We want a lattice parameter a of 3.248 Å for TaP (NiAs type), within 0.002 Å. The setting to change is the pressure. All runs are PBE calculations in GPAW. We can only run the calculation at 0, 2.5, 5 and 7.5 GPa. No other settings are available.

The first run, at 0 GPa, gives 3.298 Å. The last run gives a value that is too high. The next setting follows from the fact that pressure usually shortens the lattice parameters. It is 2.5 GPa, and it gives 3.280 Å. A linear estimate puts the target at about 6.9 GPa. We choose the nearest setting, 7.5 GPa. The run gives 3.248 Å. It is within the tolerance. So three runs were enough to reach the target.